### Search for a prescribed maximum zone-centre phonon frequency without LO shift among crystals of three elements

Which of 9 crystals of three elements has a maximum zone-centre phonon frequency without LO shift of 444.0 cm⁻¹, within 10.0 cm⁻¹? We calculate the maximum zone-centre phonon frequency without LO shift one candidate at a time with PBEsol+D3 in SIESTA 5.4.2.

The volume per atom of each candidate is known from earlier calculations, as listed below.

| candidate | volume per atom (Å³) |
|---|---|
| Ga3As2N (I-4m2) | 18.4 |
| Cd2SnO4 (Pbam) | 12.7 |
| CaMg2Bi2 (P-3m1) | 29.1 |
| Ga2TeSe (P-6m2) | 27.1 |
| Mg2Zn3O5 (R3m) | 11.8 |
| MgCdCl4 (P2/m) | 22.7 |
| Cd4TeSe3 (P-43m) | 29.0 |
| Al2TeSe (R3m) | 27.4 |
| Al2BiSb (R3m) | 30.5 |

Among crystals of three elements, a larger volume per atom has mostly gone with a lower maximum zone-centre phonon frequency without LO shift in earlier results, and this guides the search.

MgCdCl4 is tried first, with a maximum zone-centre phonon frequency without LO shift of 326.2 cm⁻¹. The result falls short of the target. Next is Ga3As2N, with a smaller volume per atom of 18.4 Å³, which yields 442.4 cm⁻¹. The search stops here: this is the crystal sought.